The question now is which of 13 cadmium-doped crystals has a change in volume per atom of 1.28 %, to within 0.10 %. I calculate the change in volume per atom with PBE in VASP, one candidate at a time. The table below lists the distance to the site's neighbours of every candidate, taken from earlier calculations.

| candidate | crystal structure | defect | mean distance to neighbours (Å) |
|---|---|---|---|
| Ga2InN3 | P-3m1 | Cd-doped, cell of 24 atoms | 2.370 |
| AlGa2Sb3 | Cm | Cd-doped, cell of 24 atoms | 2.789 |
| AlIr | P3m1 | Cd-doped, −3% biaxial strain in the (0001) plane, cell of 32 atoms | 2.750 |
| InAgSe2 | I-42d | Cd-doped, cell of 32 atoms | 2.674 |
| LiNbO3 | R-3 | Cd-doped, cell of 40 atoms | 2.314 |
| ZnTe | zinc blende | Cd-doped, cell of 32 atoms | 2.829 |
| Al6CoAg3 | P3m1 | Cd-doped, cell of 30 atoms | 2.592 |
| AlGaIn4Sb6 | Pm | Cd-doped, cell of 24 atoms | 2.824 |
| AlGaIn2N4 | Pm | Cd-doped, cell of 32 atoms | 2.289 |
| Ag | fcc | Cd-doped, cell of 27 atoms | 2.950 |
| GaAlP2 | P3m1 | Cd-doped, cell of 36 atoms | 2.534 |
| YSc2N3 | C2/m | Cd-doped, cell of 24 atoms | 2.451 |
| Zn5HgTeS5 | P3m1 | Cd-doped, cell of 36 atoms | 2.559 |

Within cadmium-doped crystals, earlier results point to a trend: the distance to the site's neighbours and the change in volume per atom mostly move in opposite directions. I choose the next candidate with this in mind.

The first candidate is Cd-doped AlGaIn2N4. It gives 2.54 %. Since the value lies above the target, I choose a crystal with a larger distance to the site's neighbours. This is Cd-doped Al6CoAg3 (2.592 Å), which gives 1.24 %. That meets the target 1.28 % within the tolerance, so the search ends with this crystal.